**Matching a wanted Debye temperature within crystals that contain yttrium**

The task is to pick out, from 8 crystals that contain yttrium, one with a Debye temperature of 426.93 K within 10.00 K. The candidates are calculated singly with MACE-MPA-0 in MACE.

The table below collects the volume per atom of each candidate, taken from earlier calculations.

```
candidate  structure  volume per atom (Å³)
YScAlN3         P2/m                 11.61
YInS2            R3m                 26.25
Y2ScGaN4         R3m                 12.64
YTaSi2O8         I-4                 10.29
YAl3O6          C2/m                 11.65
YNbO4         P2_1/c                 13.63
LuYO3            R3c                 14.21
Li2YScS4        C2/m                 19.27
```

We lean on earlier results for crystals that contain yttrium, in which a larger volume per atom mostly goes together with a lower Debye temperature.

1. The first candidate is YInS2, and it gives 219.64 K.
2. The value is too low, so we went for LuYO3, which has a smaller volume per atom of 14.21 Å³. It gives 425.33 K.

This is the one we were looking for, found after two runs.